Among 10 crystals that contain aluminium, one was sought with a maximum zone-centre phonon frequency without LO shift of 335.37 cm⁻¹, within 20.00 cm⁻¹. The PET-MAD-S 1.6+D3(BJ) calculations, run in UPET 0.3.1, took one candidate at a time. Each candidate's mean atomic mass was already available and is listed below.

| candidate | structure | mean atomic mass (u) |
|---|---|---|
| AlIn4As5 | R3m | 86.09 |
| Al4Se3S | P3m1 | 47.11 |
| AlGa3Bi2As2 | Cm | 100.49 |
| Sc4AlN5 | I4/mmm | 27.68 |
| AlGa3In3P7 | R3m | 56.96 |
| AlGaInP3 | P3m1 | 50.74 |
| AlGa3P2N2 | Cm | 40.76 |
| Al2PN | P3m1 | 24.74 |
| AlIn2As3 | P3m1 | 80.23 |
| Al2GaIn2P5 | R3m | 50.82 |

Earlier results for crystals that contain aluminium showed that those with a higher mean atomic mass mostly had a lower maximum zone-centre phonon frequency without LO shift, and this guided the choice.

The first candidate was AlGa3In3P7, with a maximum zone-centre phonon frequency without LO shift of 455.61 cm⁻¹. Too high, and the search moved to a higher mean atomic mass, choosing AlIn2As3 (80.23 u), which gave 364.95 cm⁻¹. The last two points, on a straight line, placed the target at a mean atomic mass of about 87.82 u. Among those left, AlIn4As5 with 86.09 u came closest. Its result was 369.15 cm⁻¹. The result for AlIn4As5 moved away from the target, against the rule of thumb, so the mean atomic mass was not all that counted. The search went on. Since the value was above the target, AlGa3Bi2As2 was tried next, with a higher mean atomic mass of 100.49 u. The result was 343.02 cm⁻¹. The match was close enough to 335.37 cm⁻¹, and the search among the crystals ended with this one.